**Selection by net spin moment per atom among crystals of space group P4/mmm**

The net spin moment per atom of 16 crystals of space group P4/mmm is calculated one candidate at a time, with PBEsol in VASP, until one comes within 0.04 μB of 0.43 μB.

For each candidate, the density of states near the Fermi level has been determined in earlier calculations:

```
candidate	DOS within 0.2 eV of the Fermi level (states/eV per atom)
MgCoO2	0.709
Zn2CrAu	0.465
Ca2CdNiO6	0.675
InCo6BiN2	0.768
Fe2Ni2N	0.992
Ba2VCrO6	0.442
ScInCo6N2	0.652
CrMoN2	0.732
SrNi3O4	0.682
TiNbO4	0.619
Mn4Co3Pt	0.764
MgMnO2	0.280
Mn6InSnC2	0.791
ScFeBi2O6	0.500
La2NiSnO6	0.150
AlFe2Ir	1.138
```

Among crystals of space group P4/mmm, earlier calculations indicate that those with a higher density of states near the Fermi level generally also have a larger net spin moment per atom, and the selection was made on this basis.

For the first candidate, InCo6BiN2, the net spin moment per atom comes out as 0.56 μB. Since the result is too high, MgCoO2 is chosen next for its lower density of states near the Fermi level of 0.709 states/eV per atom. Its calculated value is 0.38 μB. The value falls short of the target. The next candidate therefore has a higher density of states near the Fermi level: CrMoN2, at 0.732 states/eV per atom, which gives 0.46 μB. As the result lies within the tolerance, the search ended with this crystal.